## Biaxial strain in the (001) plane required for a specified in-plane stress in Ge3N4 (Fd-3m)

This memo records a search for the biaxial strain in the (001) plane at which Ge3N4 (Fd-3m) has an in-plane stress of 6.218 GPa, within 0.600 GPa, using r2SCAN in the unnamed plane-wave code. Runs are available only at the following settings: -1.5, -0.75, +0.75 and +1.5 %.

The search starts at +0.75 %, which gives 3.134 GPa. Status: too low. Because more stretching needs more tensile stress, the search moves to +1.5 %, which yields 6.044 GPa. This is within tolerance of the target, and the search ends.